## Selection of a candidate from films that contain selenium on the basis of minimum direct gap

This section describes a search among 9 films that contain selenium for a minimum direct gap of 1.6 eV (tolerance 0.1 eV). Candidates were calculated sequentially with PBEsol in VASP.

The mean nearest-neighbour distance of each candidate, as known from earlier calculations, is listed in the table below.

| candidate | crystal structure | film | mean nearest-neighbour distance (Å) |
|---|---|---|---|
| CdCu2GeSe4(100) | I-42m | 5.7 Å | 2.33 |
| Pb4TeSe2S(001) | C2/m | 21.3 Å | 2.90 |
| MgCd4Se4S(100) | Imm2 | 8.5 Å | 2.54 |
| Bi3SbTe3Se3(010) | Cm | 4.2 Å | 2.70 |
| BaSeO3(010) | P2_1/m | 8.5 Å | 1.90 |
| Hf2SeO3(100) | – | 10 Å, Se at the surface | 2.11 |
| ZnCd2SeS2(100) | I-4m2 | 8.1 Å | 2.41 |
| SnPb3Te2Se2(100) | C2/m | 21.6 Å | 3.00 |
| Pb2TeSe(010) | – | 8 Å, Se at the surface | 3.01 |

Among films that contain selenium, a larger mean nearest-neighbour distance has in earlier results mostly gone with a smaller minimum direct gap. The selection of candidates was guided accordingly.

We began with Pb2TeSe(010), obtaining a minimum direct gap of 0.5 eV. The value lies below the target. The next candidate, MgCd4Se4S(100), has a smaller mean nearest-neighbour distance of 2.54 Å and yields 1.5 eV. Its value matches the target of 1.6 eV within the tolerance, so this is the crystal being looked for.